**The strain along [0001] under uniaxial stress at which Ag2BiPO6 (R3) reaches a target density**

We look for the strain along [0001] under uniaxial stress that brings the density of Ag2BiPO6 (R3) to 7.577 g/cm³ within 0.006 g/cm³, using LDA in Quantum ESPRESSO. Only -2.4, -1.2, 0, +1.2 and +2.4 % are available as settings for the runs.

The first run, at +2.4 %, gives 7.542 g/cm³. We know that stretching a crystal usually lowers its density. With the current value too low, this points to +1.2 %, which yields 7.573 g/cm³. We accept this result, since it falls within the tolerance around the target 7.577 g/cm³. The search ends after two runs.